This section looks for a band gap of 0.977 eV among 17 sheets that contain selenium, with a tolerance of 0.040 eV. Calculations use PBEsol+D3(BJ) in GPAW and are done one by one.

The following table gives the mean nearest-neighbour distance of every candidate. The values come from earlier calculations.

```
candidate                          form  mean nearest-neighbour distance (Å)
Ga2TeSe         turned 180°, Se over Te                                2.488
AlGaTeSe                   single layer                                2.503
Ga2SeS                     single layer                                2.396
Al4Ga2Te3Se3               single layer                                2.510
GaSe            turned 180°, Se over Ga                                2.441
Al2TeSe                    single layer                                2.535
Sn3TeSeS4                  single layer                                2.604
Sn3Se2S4                   single layer                                2.584
In2TeSe                    single layer                                2.709
BiSbTeSe2                  single layer                                2.862
HgSnSe2                    single layer                                2.657
In2SeS        parallel, S over a hollow                                2.562
SbAsTe2Se                  single layer                                2.811
Al2SeS                         3 layers                                2.369
AlGa5Te3Se3                single layer                                2.495
BiSbTe2Se                  single layer                                2.936
SnPbSe2                    single layer                                2.736
```

Among sheets that contain selenium, earlier results link a larger mean nearest-neighbour distance to a smaller band gap in most cases. We use this to choose.

We start with Al2SeS, which gives 1.311 eV. To bring the value down, a crystal with a larger mean nearest-neighbour distance is chosen. This is Ga2TeSe (2.488 Å), which gives 0.950 eV. That is within the tolerance, so this crystal is the one sought. The search took two runs.